# A crystal with the wanted elastic constant C11, picked from crystals of space group P-6m2

Goal: find which of 13 crystals of space group P-6m2 has an elastic constant C11 of 190.56 GPa, within 20.00 GPa. We calculate the elastic constant C11 one candidate at a time with PBEsol in the unnamed code. The table below gives the volume per atom of each candidate, taken from earlier calculations.

```
candidate  volume per atom (Å³)
Cu3Pd3Sn2                  14.9
Mo2SiC                     12.3
TiTaN2                      9.9
InAg2Au                    18.2
TaW2N3                     10.2
SrMgSi                     26.9
NbMoSiC                    13.1
TiNi6Si4                   11.7
TiMo2CN2                    9.8
CuIr3                      13.6
Ta3W2N5                    10.4
TiAlW                      15.5
Ni2SeS                     13.8
```

Earlier results for crystals of space group P-6m2 show that those with a larger volume per atom mostly have a lower elastic constant C11, which helps pick the next candidate.

The first run is TiNi6Si4, giving 297.96 GPa.

Since the value exceeds the target, the next candidate is Ni2SeS, whose volume per atom is larger at 13.8 Å³. Its result is 191.89 GPa.

That settles it: this is the crystal we were looking for.